What biaxial strain in the (100) plane gives FeB (Pnma) a mean nearest-neighbour distance of 1.9620 Å, within 0.0020 Å? MACE-MPA-0 calculations in MACE 0.3.16 provide the answer. The choice is limited to -2.4, -1.2, 0, +1.2 and +2.4 %, since runs are possible only there.

The first result, at +2.4 %, is 1.9704 Å. So far the result is too high, and stretching a crystal usually moves its atoms apart. The search therefore continues with 0 %, giving 1.9526 Å. The last two runs, joined by a straight line, point to about +1.3 %. At +1.2 %, the nearest available setting, the value is 1.9615 Å. This is within the tolerance, so the search ends after three runs.